The search covers 11 crystals of space group Pm that contain nitrogen. The goal is a band gap of 1.29 eV, within 0.08 eV. Each candidate is calculated in turn with PBEsol in Quantum ESPRESSO.

The mean nearest-neighbour distance of each candidate is known from earlier calculations. The table lists it.

```
candidate    mean nearest-neighbour distance (Å)
HfSi3GeSnN8                                1.798
Ca12AsP3N4                                 2.490
Hf3Nb2Mo3N8                                2.199
Ta2Nb2V2C5N                                2.077
Ga2InBN4                                   1.778
Y2GaBN4                                    1.817
Zr2SiN4                                    1.888
Al5InP4N2                                  2.115
ZrHf2CN2                                   2.258
Sc3Al3Ga2N8                                1.935
TaNbVCN2                                   2.052
```

Earlier results on crystals of space group Pm that contain nitrogen give a trend. Where the mean nearest-neighbour distance is larger, the band gap is mostly smaller. The choice of candidate follows it. First comes Ta2Nb2V2C5N, with a band gap of 0.00 eV. The result lies below the target. Next is Ga2InBN4, with a smaller mean nearest-neighbour distance of 1.778 Å. It gives 1.29 eV. This is the crystal sought. The search took two runs.